### Setting the distance to the site's neighbours of Co3RuSi4 (R3) by share of Si replaced by Bi

Which share of Si replaced by Bi gives Co3RuSi4 (R3) a distance to the site's neighbours of 2.7417 Å? A deviation of up to 0.0070 Å is accepted. The distance to the site's neighbours is calculated with PET-OMat-S in UPET. The choice of setting is limited to 0, 6.25, 12.5 and 25 %.

The first setting tried is 0 %. It yields 2.5930 Å.

The result is too low, and the first run sat at the edge of the range. So only one direction is left. Running 6.25 % gives 2.7460 Å. This is within the tolerance. The search ends.